## A worked example: biaxial strain in the (001) plane and the minimum direct gap of TaVO5 (P2/m)

Here we search for one setting. What biaxial strain in the (001) plane brings the minimum direct gap of TaVO5 (P2/m) to 1.35 eV? We accept any result within 0.01 eV. The runs use VASP 6.6.1 with PBEsol. The available settings are 0, +1, +2 and +3 %. No values in between can be computed here.

We begin with a run at 0 %. It returns 1.45 eV. The first run sat at the edge of the available settings. Its result was too high, so every remaining candidate lies on one side. We try +1 % and get 1.40 eV. A linear estimate gives about +2.0 %. We pick +2 %, the closest available setting. The run gives 1.35 eV. This is close enough to the target of 1.35 eV. We stop here.

The runs above are summarised below. Read the table from top to bottom to follow the order of work.

```
strain (%),minimum direct gap (eV)
0,1.45
1,1.40
2,1.35
```